Task: find the biaxial strain in the (10-10) plane at which the density of In3Ni2Au2Sn3 (P3m1) reaches 9.228 g/cm³, within 0.007 g/cm³. Calculations with SevenNet-l3i5 in SevenNet answer this. At -0.8, 0, +0.8 and +1.6 % a run is possible, and at no other setting.

Starting at 0 % yields 9.276 g/cm³.

Because stretching a crystal usually lowers its density, a value that is too high calls for a move toward +1.6 %. There the result is 9.177 g/cm³.

Drawing a straight line through the last two results puts the target at about +0.78 %. The run at +0.8 %, the nearest setting, gives 9.227 g/cm³.

Here the search ends, since the result is within the tolerance.